Tuning the lattice parameter b of Zn5Te2Se2S (Cm) by means of the share of Zn replaced by Cd

At what share of Zn replaced by Cd does the lattice parameter b of Zn5Te2Se2S (Cm) reach 4.17 Å, to within 0.02 Å? This is answered with a series of PBE calculations in CP2K 2026.2. The permitted settings are fixed at 0, 20, 60, 80 and 100 %, and no other values can be requested.

A first calculation at 60 % returns 4.33 Å.

Since the value is too high and one run gives no sense of direction, 100 % is tried next. The result is 4.48 Å.

The last two runs, joined by a straight line, point to about 17 %. Running at the nearest available setting, 20 %, gives 4.22 Å.

A straight line through the last two runs reaches the target at about 5 %. The nearest available setting is 0 %, which gives 4.16 Å.

The result is close enough to 4.17 Å, and the search stops here after four runs.